Among 11 single layers, we search for one whose ionisation energy equals 5.490 eV to within 0.060 eV. Each candidate is calculated in turn with HSE06 in VASP 6.6.1. Structural relaxation had been carried out beforehand with r2SCAN, and these structures were used without change. Earlier calculations give the band gap of each candidate, as listed in the following table.

| candidate | band gap (eV) |
|---|---|
| TiBr3 | 2.5 |
| MoTeSe | 1.6 |
| HfPt2SnS8 | 2.0 |
| Pt2SnTe6 | 0.9 |
| Hf3TiS8 | 1.7 |
| SnSe2 | 1.5 |
| GaSe | 2.9 |
| Pt3Te2Se2S2 | 1.3 |
| Ge2Sb2S5 | 1.0 |
| Pt2SnSe6 | 1.8 |
| Pt2SnS6 | 2.4 |

Earlier results for single layers show that those with a larger band gap mostly have a higher ionisation energy. This trend guides the choice among the candidates.

For Pt2SnTe6, the first candidate, the calculated ionisation energy is 5.109 eV. Since the value is too low, we move to a crystal with a larger band gap, namely Pt3Te2Se2S2 at 1.3 eV. Its result is 5.532 eV. The search thus ends with this crystal, which matches the target of 5.490 eV within the tolerance. In total it took two runs.